Which of 9 crystals that contain tin has an effective electron mass of 0.291 mₑ, to within 0.010 mₑ, is determined by calculating one candidate after another with LDA in SIESTA 5.4.2. The crystal structures were relaxed beforehand with r2SCAN.

The candidates are listed below together with their band gap, taken from earlier calculations.

\begin{tabular}{lr}
\hline
candidate & band gap (eV) \\
\hline
WSnO5 (C2) & 2.183 \\
Zn2SnF6 (P-62m) & 2.842 \\
ZrSnO4 (Pnc2) & 2.906 \\
ScTaSn2O6 (P4/mmm) & 1.542 \\
SnSiO4 (C222\_1) & 2.947 \\
Zr3Sn3N8 (R3) & 1.059 \\
SiGe2SnO8 (Cmmm) & 1.626 \\
MgGe2SnN4 (Cm) & 0.821 \\
Mg2SnF6 (P-62m) & 3.925 \\
\hline
\end{tabular}

Among crystals that contain tin, earlier results indicate that the effective electron mass is mostly larger where the band gap is larger. This trend was used in selecting candidates. A first calculation is performed for Zn2SnF6 and yields an effective electron mass of 0.479 mₑ. This result is too high, so a crystal with a smaller band gap is taken next: WSnO5, with a band gap of 2.183 eV. It gives 1.206 mₑ. The result for WSnO5 departs from the target despite the rule of thumb. Since the band gap is evidently not all that matters, the search is continued with the remaining candidates. Since the value is too high, the search moves to a smaller band gap. For Zr3Sn3N8, with 1.059 eV, 0.285 mₑ is obtained. This is within the tolerance of the target, 0.291 mₑ, and this crystal is therefore identified as the one sought. The search ended after three runs.